The aim is a minimum optical phonon frequency of 156.34 cm⁻¹ (within 3.00 cm⁻¹) among 10 crystals of space group P-4m2 that contain arsenic. PET-OMat-S calculations in UPET 0.3.1 treat one candidate at a time. Previously calculated values of the bulk modulus for all candidates are collected in the table that follows.

| candidate | bulk modulus (GPa) |
|---|---|
| AlInAs2 | 57.02 |
| Li2MnCoAs2 | 60.86 |
| B2SbAs | 107.35 |
| In2AsP | 52.68 |
| Ga2AsP | 65.53 |
| CuAsTe2 | 36.52 |
| Na2CoNiAs2 | 42.58 |
| Li2FeCoAs2 | 64.05 |
| Na2FeCoAs2 | 44.44 |
| Na2MnCoAs2 | 40.83 |

Within crystals of space group P-4m2 that contain arsenic, previous results link a higher bulk modulus mostly to a higher minimum optical phonon frequency. The next candidate is chosen with this in mind. The first candidate, AlInAs2, gives a minimum optical phonon frequency of 68.93 cm⁻¹. A higher bulk modulus is needed, and B2SbAs (107.35 GPa) is calculated next, returning 155.51 cm⁻¹. Matching the target of 156.34 cm⁻¹, this crystal is the one sought, found after two runs.